We look for the biaxial strain in the (010) plane at which the in-plane stress of Ti3WSi4 (Pmm2) reaches 2.648 GPa within 0.300 GPa, and answer this with PET-OMAD-S calculations in UPET 0.3.1. Calculations are possible at -1, -0.5, +0.5 and +1 % and at no intermediate or further settings.

The search begins at -1 %, where the result is -2.988 GPa.

So far the result is too low, and more stretching needs more tensile stress. The search therefore continues with -0.5 % and obtains -1.440 GPa.

A straight line through the two latest results crosses the target near +0.82 %. We therefore calculate at +1 %, the nearest setting, and get 2.757 GPa.

The result meets the target within the tolerance, and the search stops after three runs.